# Finding the biaxial strain in the (0001) plane that gives Cd7HgTe2S6 (P3m1) a set density

The biaxial strain in the (0001) plane is sought at which the density of Cd7HgTe2S6 (P3m1) comes to 5.53 g/cm³ (tolerance 0.01 g/cm³). Method: PBEsol in VASP. The calculations can be run at -1, 0, +1 and +2 % and at no other setting.

Start at 0 %, which gives 5.51 g/cm³.

Stretching a crystal usually lowers its density. With the value too low, the search moves to -1 %, which gives 5.57 g/cm³.

The target 5.53 g/cm³ lies between the results for -1 % and 0 %, but neither is within the tolerance. Closest is 0 %, with 5.51 g/cm³. A straight line between the two reaches the target at about -0.3 %.